Calculations with SCAN in GPAW search 9 crystals of three elements for a minimum direct gap of 0.42 eV, within 0.08 eV. One candidate is calculated at a time. Earlier calculations provide the mean nearest-neighbour distance of all candidates. They are collected in the table below.

```
candidate         structure  mean nearest-neighbour distance (Å)
Ga2SbP                P-4m2                               2.4685
BaMg2As2              P-3m1                               2.8299
Sc2AlN3               P-3m1                               2.1601
ScBN2                  P3m1                               1.6862
NaSrAs         half-Heusler                               3.1149
HfSnO3     cubic perovskite                               2.2263
LiInO2                P-6m2                               2.0886
AlAgO2             P6_3/mmc                               1.9661
KNa2Bi              Heusler                               3.3990
```

Earlier results for crystals of three elements show that those with a larger mean nearest-neighbour distance mostly have a smaller minimum direct gap. This trend guided the choice of candidates.

First, LiInO2 is tried. It gives a minimum direct gap of 1.51 eV. This lies above the target. A larger mean nearest-neighbour distance is needed. BaMg2As2 has 2.8299 Å and gives 1.94 eV. Contrary to the rule of thumb, BaMg2As2 gives a result further from the target. The mean nearest-neighbour distance does not account for everything. The search continues. Since the result was too high, we chose KNa2Bi, with a larger mean nearest-neighbour distance (3.3990 Å). Its result was 0.37 eV. This crystal is the one sought. The search needed three runs in total.